We want the biaxial strain in the (001) plane at which the volume per atom of Al2SiGeO7 (Cm) reaches 10.00 Å³, within 0.01 Å³. Rigid-ion Morse calculations in LAMMPS answer this. Our data set gives results at -2.25, -1.5, -0.75 and 0 % only.

Run one uses 0 % and yields 10.29 Å³. Physics points the way here: stretching a crystal usually gives it more volume. With the value too high, we pick -0.75 %. The result is 10.19 Å³.

The last two runs give a linear estimate of about -2.18 %. We choose -2.25 %, the closest setting, and find 10.00 Å³. That is close enough to 10.00 Å³, and we stop here after three runs.